At which biaxial strain in the (001) plane does the strain normal to the plane of GaSb (zinc blende) come to −1.81 %, within 0.20 %? Calculations with r2SCAN+D4, run in VASP, are used to find out. Runs can be carried out at -2, -1, +1 and +2 %, and nowhere in between.

Starting at −1 %, the result is 0.88 %. At this stage the result is too high. It is known that a crystal that is stretched in a plane usually gets thinner across it, so the search moved to +1 %, which gave −0.92 %. On a linear estimate from the two latest runs, the target lies near +2.0 %. The nearest setting is +2 %, giving −1.82 %. As this is within the tolerance around the target, the search ends.

Each calculation mentioned above appears in the following table, ordered as it was run.

| strain (%) | normal strain (%) |
|---|---|
| −1 | 0.88 |
| 1 | −0.92 |
| 2 | −1.82 |